Question: at which strain along [100] under uniaxial stress does the mean nearest-neighbour distance of TaNb3O8 (C2/m) reach 2.034 Å, within 0.001 Å? Calculations with PBE in VASP answer it. Runs are possible only at -2, -1, 0, +1 and +2 %.

Starting at 0 % gives 2.028 Å. Because stretching a crystal usually moves its atoms apart, a value that is too low points to +1 % as the next setting. It gives 2.031 Å. A straight line through the last two runs reaches the target at about +2.0 %. The nearest available setting, +2 %, gives 2.034 Å. This meets the target of 2.034 Å within tolerance, and no further runs are needed.